Search among films with (11-20) faces that contain phosphorus for a target electron affinity

Which of 11 films with (11-20) faces that contain phosphorus has an electron affinity of 4.417 eV, within 0.040 eV? Candidates are calculated one at a time with PBE in Quantum ESPRESSO 7.5.

The table below gives the band gap of each candidate. All values come from earlier calculations.

\begin{tabular}{lrrr}
\hline
candidate & crystal structure & film & band gap (eV) \\
\hline
CdSnP2(11-20) & R3m & 8.5 Å & 0.55 \\
AlIn4As4P(11-20) & R3m & 6.4 Å & 0.58 \\
Ga4As3P(11-20) & R3m & 4.0 Å & 1.62 \\
Ga2BiP(11-20) & R3m & 4.2 Å & 1.28 \\
In5As3P2(11-20) & R3m & 8.6 Å & 0.94 \\
K4BeAsP(11-20) & R3m & 5.7 Å & 0.52 \\
Al4Sb2AsP(11-20) & R3m & 10.5 Å & 0.58 \\
GaInSbP(11-20) & R3m & 6.4 Å & 0.24 \\
In4AsP2N(11-20) & R3m & 8.2 Å & 0.73 \\
Al2In3As2P3(11-20) & R3m & 8.3 Å & 1.35 \\
GaBPN(11-20) & R3m & 4.8 Å & 0.48 \\
\hline
\end{tabular}

Among films with (11-20) faces that contain phosphorus, a larger band gap mostly goes with a smaller electron affinity. This is known from earlier results. We use it to choose the next candidate.

Starting with AlIn4As4P(11-20), the result is 4.488 eV.

This result is too high, so the next candidate should have a larger band gap. It is In5As3P2(11-20), with a band gap of 0.94 eV, and gives 4.087 eV.

This result is too low, so the next candidate should have a smaller band gap. It is In4AsP2N(11-20), with a band gap of 0.73 eV, and gives 4.443 eV.

This crystal meets the target within the tolerance. The search is complete.